## Finding a crystal with a target formation energy among crystals of space group P4/mmm

We have 11 crystals of space group P4/mmm and want one with a formation energy of -2.010 eV/atom, give or take 0.100 eV/atom. Each candidate gets its own r2SCAN calculation in VASP.

Each candidate's mean nearest-neighbour distance comes from earlier calculations and appears in the table below.

```
candidate     mean nearest-neighbour distance (Å)
NaLaRu2O6                                    2.10
Ta3Si5                                       2.72
CuAgPt2                                      2.73
Cs2ScAuI6                                    3.10
Sr2ScNbO6                                    2.14
MnSi2                                        2.33
CoNi3Si8                                     2.30
SrCaRu2O6                                    2.12
KNaNb2O6                                     2.15
Cs2Sn2IBr4Cl                                 3.12
RuSi2                                        2.38
```

The search draws on a trend in earlier results for crystals of space group P4/mmm. Those with a larger mean nearest-neighbour distance mostly show a higher formation energy.

For Ta3Si5, the first candidate, the calculation returns 0.173 eV/atom. To bring the value down, we try NaLaRu2O6, with a mean nearest-neighbour distance of 2.10 Å, which is smaller. It returns -1.947 eV/atom. With that, the search finds its crystal and ends.